Which of 11 crystals of space group P-4m2 has a mean nearest-neighbour distance of 2.527 Å, within 0.030 Å? The mean nearest-neighbour distance is calculated for one candidate at a time with PBEsol in GPAW. Below, each candidate appears with its known mean atomic mass.

```
candidate,mean atomic mass (u)
Al2WMo5,89.69
CdSnP2,73.27
TiSnC2,47.65
CaCdO2,46.12
KNaHgTe2,103.58
Mg2Ag2BiSb,99.18
ZnPbTe2,131.94
ZrHf2SnO8,57.91
Fe2Co3Ni3,58.07
VCoNi3Pd3,75.65
AlFeCu3Pd3,74.09
```

In earlier results for crystals of space group P-4m2, those with a higher mean atomic mass were mostly the ones with a larger mean nearest-neighbour distance. This is used to pick the next candidate. For TiSnC2, the first candidate, the result is 2.079 Å. Too low. Moving to a higher mean atomic mass, the next choice is Al2WMo5 (89.69 u), which yields 2.534 Å. That is close enough to 2.527 Å, so the search stops after two runs.